Among 12 films that contain magnesium, one with a work function within 0.090 eV of 4.263 eV is sought. Calculations with r2SCAN in the unnamed plane-wave code are run for one candidate at a time. Earlier calculations give the mean nearest-neighbour distance for every candidate, as listed here.

| candidate | crystal structure | film | mean nearest-neighbour distance (Å) |
|---|---|---|---|
| Mg2Sc6O(111) | Fm-3m | 10.4 Å | 2.432 |
| MgGa2SiN4(100) | I-42m | 4.5 Å | 1.805 |
| Mg2Al21Ag5(11-20) | – | 10 Å, Mg at the surface | 2.746 |
| MgCuO3(0001) | R-3 | 18.2 Å | 1.909 |
| Mg4NiO5(100) | C2/m | 17.1 Å | 2.026 |
| Mg3Cd2Cu20P10(001) | – | 9 Å, Cd at the surface | 2.299 |
| BaMg2Ge2(100) | I4/mmm | 4.6 Å | 2.732 |
| MgNb2S4(100) | Pnnm | 8.6 Å | 2.454 |
| MgNbPt2(110) | P4/mmm | 10.1 Å | 2.748 |
| MgTi(110) | CsCl type | 7.1 Å | 2.816 |
| Mg3Sn(0001) | P6_3/mmc | 12.9 Å | 3.102 |
| MgAl2Cu2(010) | – | 9 Å, Mg at the surface | 2.555 |

For films that contain magnesium, earlier results suggest that the work function is mostly smaller where the mean nearest-neighbour distance is larger. Candidates are chosen with this in mind.

A first calculation for Mg3Sn(0001) yields a work function of 3.594 eV.

With the result too low, MgTi(110) follows, having a smaller mean nearest-neighbour distance of 2.816 Å. It gives 4.223 eV.

That makes it the crystal sought, and the search stops after two runs.